## A search of crystals that contain chromium for a prescribed volume per atom

For 13 crystals that contain chromium, the volume per atom is not yet known. The crystal that reaches 11.81 Å³, within 0.03 Å³, is located by calculating the candidates successively with MEAM in LAMMPS.

The following table gives the mean atomic mass of every candidate, which is available beforehand:

```
candidate   structure  mean atomic mass (u)
Cr5Ni            Cmmm                 53.11
Cr2Fe2Ni         Fmm2                 54.88
CrNi3          I4/mmm                 57.02
Cr5Co            Cmmm                 53.15
CrNi3           Fm-3m                 57.02
Cr3Fe           Fm-3m                 52.96
CrNi3            R-3m                 57.02
CrNi3           P-6m2                 57.02
CrCo3            R-3m                 57.20
CrFe        CsCl type                 53.92
CrFeNi2          P4mm                 56.31
CrFe2CoNi8     P4/mmm                 57.68
CrFeNi2          Pmmm                 56.31
```

Among crystals that contain chromium, a higher mean atomic mass has generally gone together with a smaller volume per atom in earlier results, and the search makes use of this.

1. Starting with CrFe2CoNi8, one obtains a volume per atom of 11.20 Å³.
2. Since the value is too low, Cr2Fe2Ni is calculated next, its mean atomic mass (54.88 u) being lower. The result is 11.69 Å³.
3. On a linear estimate from the two most recent results, the target corresponds to a mean atomic mass near 54.19 u. The closest remaining candidate is CrFe, at 53.92 u. Its result is 11.85 Å³.

The search ends without a match. From the results so far and the rule that guided the search, the wanted crystal should have a mean atomic mass between 53.92 u and 54.88 u. None of the untried candidates falls in that range. The closest result was that of CrFe, at 11.85 Å³.